### Setting the band gap of Al2O3 (R-3c) through the biaxial strain in the (0001) plane

Goal: the biaxial strain in the (0001) plane at which Al2O3 (R-3c) has a band gap of 6.8 eV, within 0.1 eV. Calculations with LDA in CP2K. Runs are possible only at -2, -1, 0, +1 and +2 %.

Beginning at 0 %: 6.4 eV.

The result is too low. To find the direction, a run at -1 % follows: 6.6 eV.

A straight line through the last two runs reaches the target near -2.0 %. The nearest available setting is -2 %, which gives 6.8 eV.

That meets the target of 6.8 eV within tolerance after three runs. Search complete.